Finding a target electron affinity among sheets that contain sulfur

The target is an electron affinity of 4.26 eV, with a tolerance of 0.06 eV. The candidates are 11 sheets that contain sulfur. The electron affinity comes from PBEsol calculations in GPAW, one crystal at a time. The band gaps of the candidates come from earlier calculations. They are as follows.

| candidate | band gap (eV) |
|---|---|
| GaIn2S3 | 2.125 |
| ZrHfSn2S8 | 0.228 |
| HfSn3Se2S6 | 0.523 |
| Sb2As2Te5S | 0.371 |
| GeSnS4 | 0.935 |
| In4Se5S | 0.399 |
| CrGaS2I2 | 0.448 |
| ZrPtSn2S8 | 1.048 |
| CdBiS2Cl | 1.248 |
| ZrHfSnSeS5 | 0.739 |
| Ga3Tl3Se4S2 | 1.181 |

Within sheets that contain sulfur, the electron affinity is mostly smaller where the band gap is larger. Earlier results show this trend. It guides which candidate comes next.

The search starts with GeSnS4. The result is 5.54 eV.

Too high. CdBiS2Cl is chosen next for its larger band gap of 1.248 eV. The result is 4.67 eV.

Above the target. The search turns to GaIn2S3, whose band gap is 2.125 eV, a larger value. Its result is 4.25 eV.

This crystal is the one sought. The search ends.